Calculations with r2SCAN in VASP are used to locate the biaxial strain in the (0001) plane at which the volume per atom of Ti6AlSiC4 (P-6m2) equals 12.926 Å³ to within 0.030 Å³. Runs are available only at 0, +1, +2 and +3 %.

The search starts at 0 %, where the value is 12.360 Å³. The current value is too low, and stretching a crystal usually gives it more volume. This points to +1 % as the next setting. It gives 12.544 Å³.

From the last two runs, a straight line places the target at roughly +3.1 %, so the nearest available setting, +3 %, is run next and gives 12.916 Å³. The search is complete after three runs, since this value is within the tolerance.

For reference, the runs are listed below in the order performed.

```
strain (%)  volume per atom (Å³)
0                         12.360
1                         12.544
3                         12.916
```